Among 14 crystals of three elements, I wanted one with a density of 3.58 g/cm³, to within 0.20 g/cm³. The density was calculated with PBE in VASP for one candidate at a time. The table below lists the mean atomic mass of each candidate, which was already known.

| candidate | structure | mean atomic mass (u) |
|---|---|---|
| Al2OsN3 | R-3m | 48 |
| MgSi4N | F-43m | 25 |
| Zn3In4O | P-4m2 | 84 |
| Li3ZrN | P1 | 25 |
| Al3InN4 | Pmn2_1 | 31 |
| BaTlN | P4/mmm | 119 |
| ZrHfSe3 | R-3m | 101 |
| Na2SrO2 | P-3m1 | 33 |
| MgSi2N2 | C2/m | 22 |
| Al2GaN3 | P-62m | 28 |
| TmOsH | P-3m1 | 120 |
| SrLiBr3 | Pm | 67 |
| MnBi4Se7 | C2/m | 120 |
| GaInP2 | P-4m2 | 62 |

For crystals of three elements, earlier results point to a pattern: a higher mean atomic mass usually comes with a higher density. That is what I went by here.

The first candidate is MnBi4Se7, and its density comes out as 7.23 g/cm³.

Since the result is above the target, I picked SrLiBr3, with a lower mean atomic mass of 67 u. Its result is 3.55 g/cm³.

This crystal is the match, and the search is finished after two runs.